Setting the mean nearest-neighbour distance of Sr2TaBiO6 (R-3) by means of biaxial strain in the (0001) plane

This section looks for the biaxial strain in the (0001) plane that gives Sr2TaBiO6 (R-3) a mean nearest-neighbour distance of 2.1355 Å, within 0.0020 Å. All runs use PBEsol in VASP 6.6.1. Calculations are available only at 0, +1, +2 and +3 %.

The search starts at 0 %. The result is 2.1246 Å. A result that is too low calls for a change of setting. The change is chosen because stretching a crystal usually moves its atoms apart. +1 % is taken next. It yields 2.1351 Å. The target of 2.1355 Å is reached within the tolerance. The search ends after two runs.